The aim here is to find the pressure that gives La2Y2Si3 (P-6m2) a density of 4.53 g/cm³, within 0.02 g/cm³. I ran the calculations with PET-OMAD-S in UPET. The available settings are 0, 1.5, 3 and 4.5 GPa. No runs are possible between or beyond these values.

The first run, at 0 GPa, gave 4.20 g/cm³. The current value is too low. Pressure raises the density, so I chose 3 GPa as the next setting. It gave 4.42 g/cm³.

Drawing a straight line through the last two results, I expected the target near 4.5 GPa. The closest setting I could use was 4.5 GPa, which gave 4.53 g/cm³. Since this lies within the tolerance, no further runs were needed. The search took three runs in total.